Out of 15 crystals of space group Amm2 that contain selenium, the search looks for one with a Young's modulus of 47.8 GPa ± 1.0 GPa. Each candidate is calculated in turn with PBEsol in VASP 6.6.1. The table below lists, for each candidate, the formation energy obtained in earlier calculations.

```json
[
  {"candidate": "Y3BiSeSO4", "formation energy (eV/atom)": -2.635},
  {"candidate": "Zn4Te3Se", "formation energy (eV/atom)": -0.448},
  {"candidate": "ZnCd3Se3S", "formation energy (eV/atom)": -0.572},
  {"candidate": "Mg2ZnCdSeS3", "formation energy (eV/atom)": -0.993},
  {"candidate": "Zn4Te2SeS", "formation energy (eV/atom)": -0.522},
  {"candidate": "Cd4TeSeS2", "formation energy (eV/atom)": -0.513},
  {"candidate": "Mg3ZnTeSe2S", "formation energy (eV/atom)": -0.944},
  {"candidate": "Cd4SeS3", "formation energy (eV/atom)": -0.597},
  {"candidate": "Y3BiSe2O4", "formation energy (eV/atom)": -2.634},
  {"candidate": "Cd4Te3Se", "formation energy (eV/atom)": -0.409},
  {"candidate": "ZnCd3TeSe2S", "formation energy (eV/atom)": -0.484},
  {"candidate": "HgPb3Te3Se", "formation energy (eV/atom)": -0.299},
  {"candidate": "MgZnCd2Se4", "formation energy (eV/atom)": -0.738},
  {"candidate": "Mg2Cd2SeS3", "formation energy (eV/atom)": -0.978},
  {"candidate": "Zn4TeSe3", "formation energy (eV/atom)": -0.578}
]
```

The search draws on a tendency seen in earlier results for crystals of space group Amm2 that contain selenium, where those with a higher formation energy mostly have a lower Young's modulus.

The first calculation, for Cd4SeS3, yields 46.3 GPa.

This result is too low. A crystal with a lower formation energy is therefore next. This is MgZnCd2Se4, with a formation energy of -0.738 eV/atom. It gives 47.3 GPa.

The result is close enough to 47.8 GPa, so this is the crystal that was looked for. The search took two runs.